At which biaxial strain in the (0001) plane does the density of states near the Fermi level of BaHfAl6Ni4 (P6/mmm) come to 0.641 states/eV per atom, within 0.005 states/eV per atom? Calculations with PBEsol in VASP 6.6.1 are used to answer this. Runs are possible at -2.4, -1.2, 0, +1.2 and +2.4 % only, so the answer has to be one of these settings.

At 0 %, the first run yields 0.586 states/eV per atom. A second run at -1.2 % is needed, because the value is too low and one point alone does not show the direction. It gives 0.563 states/eV per atom. Drawing a straight line through the last two results puts the target at about +2.9 %. Of the available settings, +2.4 % is nearest, and it gives 0.638 states/eV per atom. Here the target of 0.641 states/eV per atom is met within the tolerance, after three runs in total.